# On the share of Cl replaced by Br required for a given lattice parameter a of CdCl2 (R-3m)

The aim is to find the share of Cl replaced by Br at which the lattice parameter a of CdCl2 (R-3m) equals 3.9001 Å, within a tolerance of 0.0070 Å. The calculations use PBE+D3(BJ) in VASP 6.6.1. The set of settings at which calculations were possible is limited to 0, 33.3, 50, 83.3 and 100 %.

At 83.3 %, the initial run yields 3.9762 Å.

The value lies above the target. To establish the direction in which to proceed, a second run is made at 50 %, with the result 3.9278 Å.

On a linear estimate from the last two points, the target should be reached at roughly 31 %. At 33.3 %, the nearest setting available, the calculation gives 3.9026 Å.

The result is therefore within the tolerance, and the search concludes.